At what share of Si replaced by Ge does the band gap of Si3N4 (Fd-3m) come to 3.409 eV, within a tolerance of 0.020 eV? This is settled by calculations at the HSE06@PBE level in GPAW. The crystal structures had previously been relaxed with PBEsol. Calculations are, however, available only at 0, 33.3, 66.7, 83.3 and 100 %, so the answer must be drawn from these settings alone.

We begin at 100 %, which gives 3.353 eV.

At the extreme setting tried first, the value came out too low. This leaves only the settings on one side of it, and of these 83.3 % is the next to be tried, yielding 3.397 eV. This agrees with the target of 3.409 eV to within the tolerance, and the search ends after two runs.